The search covers 11 crystals of space group C2/m. Longitudinal speed of sound is calculated successively with MACE-MPA-0 in MACE 0.3.16 until a value within 0.2 km/s of 6.9 km/s is found. Values of the mean nearest-neighbour distance, known from earlier calculations, are:

| candidate | mean nearest-neighbour distance (Å) |
|---|---|
| GdGa3O6 | 1.92 |
| Mg4ZrHfO8 | 2.05 |
| Fe2Ni3Pt3 | 2.58 |
| Pt6Si3Ge | 2.50 |
| MnCrB8 | 1.80 |
| ZrHf5N6 | 2.25 |
| Ta3Nb2C5 | 2.23 |
| Ta2S5 | 2.32 |
| Cs8TeSeS2 | 3.61 |
| Sc3Al2InN6 | 2.12 |
| Sr2HfTiO6 | 2.11 |

For crystals of space group C2/m, earlier results indicate that the longitudinal speed of sound is mostly lower where the mean nearest-neighbour distance is larger. Candidates are selected accordingly.

The search starts with Cs8TeSeS2, which gives 2.6 km/s. The value is too low. Pt6Si3Ge, whose mean nearest-neighbour distance is smaller at 2.50 Å, is calculated next and gives 4.4 km/s. Too low. Next candidate with a smaller mean nearest-neighbour distance: Mg4ZrHfO8 (2.05 Å), result 7.0 km/s. This is the crystal being searched for, and the search ends.